### Finding a target ionisation energy among films that contain cadmium

The task: find, among 9 films that contain cadmium, a crystal whose ionisation energy equals 5.39 eV to within 0.05 eV. PBE+D3(BJ) calculations in GPAW handle one candidate at a time. We take the crystal structures from an earlier relaxation with PBE. Earlier calculations supply the band gap for all candidates. We list them in the table below.

```
candidate           crystal structure                    film  band gap (eV)
Li4CdP2(11-20)                   R-3m                   8.7 Å          1.045
ZnCdO2(11-20)                     R3m                   3.4 Å          1.628
CdSnTe3(11-20)                    R3m                   8.8 Å          0.751
Cd2Si2SbAs3(11-20)                  –  8 Å, Sb at the surface          0.259
Cd2Si2BiAs3(11-20)                  –  8 Å, Bi at the surface          0.245
Cd3SeS2(11-20)                   P3m1                   8.5 Å          1.530
CdTe(11-20)                  wurtzite                   9.4 Å          1.637
In4CdAs4S(11-20)                  R3m                   6.5 Å          0.732
BaCdSbF(100)                   P4/nmm                   4.6 Å          0.723
```

Earlier results on films that contain cadmium guide the search. In that group, crystals whose band gap is larger mostly have a higher ionisation energy.

We start with BaCdSbF(100), which gives 3.70 eV. We need a larger band gap and take CdTe(11-20), with 1.637 eV. It returns 5.42 eV. This meets the target 5.39 eV, so this crystal is the one we look for. The search ends after two runs.